Calculations with PBE+D3(BJ) in GPAW 26.7.0 were used to find the biaxial strain in the (0001) plane that brought the strain normal to the plane of MgBr2 (CdI2 type) to -0.34 %, within 0.06 %. Settings available for the runs: -1, -0.5, +0.5 and +1 %. Nothing in between could be run.

The first run, at +1 %, gave -0.61 %. So far the result was too low. It is known that a crystal that is stretched in a plane usually gets thinner across it. On that basis +0.5 % was chosen next. It gave -0.30 %. That met the target within the tolerance. The search was closed after two runs. For exactly -0.34 %, interpolation between the runs gave a setting of about +0.565 %.